### Finding the share of O replaced by N that gives Si3GeO8 (C2/m) a chosen gap between filled and empty levels

For Si3GeO8 (C2/m), the gap between filled and empty levels should reach 0.357 eV, within 0.200 eV. The share of O replaced by N needed is found with PBEsol in ABINIT. The choice is limited to 0, 4.17, 6.25 and 12.5 %, since runs are possible only there.

The search starts at 0 %, which gives 3.828 eV. At the first setting, which lies at one end of those available, the value is too high. It follows that the next candidate is 6.25 %. This run gives 0.730 eV. Continuing in the same direction, a run at 12.5 % gives 0.317 eV. The search therefore ends, since the result is within the tolerance. By interpolation, the value 0.357 eV itself lies at about 11.89 %.